Ni3PdGe4 (Pm): the pressure at which a target change in volume per atom is reached

It is to be determined at which pressure a change in volume per atom of -3.322 % ± 0.100 % is obtained for Ni3PdGe4 (Pm). PBE calculations are run in SIESTA for this. Runs may be carried out at 1.5, 3, 4.5 and 6 GPa, and at no other settings.

First, 6 GPa is tried. This gives -4.138 %. Too low a value was returned by the first run, made at an extreme setting. This left settings on a single side, of which 4.5 GPa was taken next. It gave -3.272 %.

The result lies close enough to the target, and no further runs are needed. In total, two runs were made. About 4.59 GPa is obtained by interpolation as the setting for exactly -3.322 %.